This section determines the pressure required for AlB2N3 (Fmm2) to reach a volume per atom of 9.89 Å³ within 0.04 Å³. All runs were performed in Quantum ESPRESSO 7.5 at the rVV10 level. Only the settings 0, 1, 2 and 3 GPa can be used for the runs.

An initial calculation at 0 GPa resulted in 10.47 Å³.

It is known that pressure lowers the volume per atom. Because the current value is too high, 2 GPa was chosen next, and it yielded 9.99 Å³.

Since the target was approached but not reached, the setting was taken further to 3 GPa, where 9.81 Å³ was obtained.

Neither 2 GPa nor 3 GPa gives a result within the tolerance of the target, although 9.89 Å³ lies between the two. No further settings are available between them. The best result is 9.81 Å³, obtained with 3 GPa, and the target corresponds to about 2.6 GPa on a straight line between the two results.